The strain along [001] under uniaxial stress at which ZnSe (zinc blende) reaches a target volume per atom

At which strain along [001] under uniaxial stress does the volume per atom of ZnSe (zinc blende) come to 21.80 Å³, within 0.02 Å³? We determine this with LDA in VASP. Only the settings -3, -1.5, 0, +1.5 and +3 % are open to calculation.

We start at 0 % and obtain 21.72 Å³. The current result is too low. It is known that stretching a crystal usually gives it more volume. The search accordingly steps to +1.5 %, where the value becomes 21.80 Å³. With this value inside the tolerance, no further run is needed.